Screening crystals that contain carbon for a chosen density

This part of the report searches 11 crystals that contain carbon for one with a density of 4.2 g/cm³, within 0.3 g/cm³, and the density of each candidate is calculated in turn with rev-vdW-DF2 in CP2K 2026.2.

The table below lists the known mean atomic mass of all the candidates.

| candidate | mean atomic mass (u) |
|---|---|
| HfTiC2 (R3m) | 62.6 |
| Zr3Si3Ge2C4 (P3m1) | 45.9 |
| Zr4CN2 (I4/mmm) | 57.8 |
| SiC (R3m) | 20.0 |
| HfSi3SnC3 (P3m1) | 52.2 |
| HfNbC2 (P4/mmm) | 73.9 |
| Zr2TiC3 (P-3m1) | 44.4 |
| Ti2GeC (P6_3/mmc) | 45.1 |
| Hf3Si3Ge2C4 (P3m1) | 67.8 |
| Hf4Nb3C7 (C2/m) | 76.9 |
| Hf2V2WC5 (R-3m) | 70.3 |

The choice of candidates was guided by earlier results for crystals that contain carbon, which show that those with a higher mean atomic mass mostly have a higher density as well.

The first candidate is Hf4Nb3C7, whose density comes out as 10.8 g/cm³.

This is too high, so the next candidate should have a lower mean atomic mass: Zr2TiC3, with a mean atomic mass of 44.4 u, which gives 6.1 g/cm³.

The value is above the target, so the search moves to a candidate with a lower mean atomic mass. This is SiC, whose mean atomic mass is 20.0 u, and it gives 3.2 g/cm³.

This brings the search to an end without a result. The computed values and the rule behind the search point to a mean atomic mass from 20.0 u to 44.4 u for the crystal we want, and the list of untried candidates contains nothing in that window. The closest we came was SiC, at 3.2 g/cm³.